The task is to find, among 11 films that contain oxygen, a crystal whose ionisation energy is 5.241 eV within 0.100 eV. I run PBE in the unnamed plane-wave code for one candidate after another.

The table below lists the mean nearest-neighbour distance of each candidate, taken from earlier calculations.

| candidate | crystal structure | film | mean nearest-neighbour distance (Å) |
|---|---|---|---|
| GaInO3(0001) | R-3 | 14.3 Å | 2.01 |
| Li2NbBiO6(11-20) | R-3 | 10.5 Å | 1.96 |
| HfSiO4(110) | I4_1/amd | 9.4 Å | 1.73 |
| SrCeO3(11-20) | P3m1 | 9.6 Å | 2.19 |
| YTaPb2O6(010) | Amm2 | 12.4 Å | 2.07 |
| Rb2SnO2(100) | P2_12_12_1 | 5.9 Å | 2.36 |
| MgZnO2(11-20) | P3m1 | 8.2 Å | 1.94 |
| Ca2PbO4(010) | Pbam | 19.8 Å | 2.24 |
| LiLaTiO4(100) | P4/nmm | 7.5 Å | 2.00 |
| YTaO4(001) | P2_1 | 16.1 Å | 2.03 |
| PbSeO3(001) | P2_1/m | 12.8 Å | 1.89 |

For films that contain oxygen, a larger mean nearest-neighbour distance has mostly gone with a lower ionisation energy in earlier results, and this guides my choice.

I begin the search with YTaO4(001) and obtain 3.563 eV.

I need a higher value, so I go to a crystal with a smaller mean nearest-neighbour distance. For PbSeO3(001), with 1.89 Å, I get 5.864 eV.

I draw a straight line through the last two points and read off a mean nearest-neighbour distance of about 1.93 Å. Among those left, MgZnO2(11-20) (1.94 Å) is nearest, and I get 5.712 eV.

I need a lower value, so I go to a crystal with a larger mean nearest-neighbour distance. For LiLaTiO4(100), with 2.00 Å, I get 5.173 eV.

It matches the target of 5.241 eV within the tolerance, so this is the crystal I was looking for.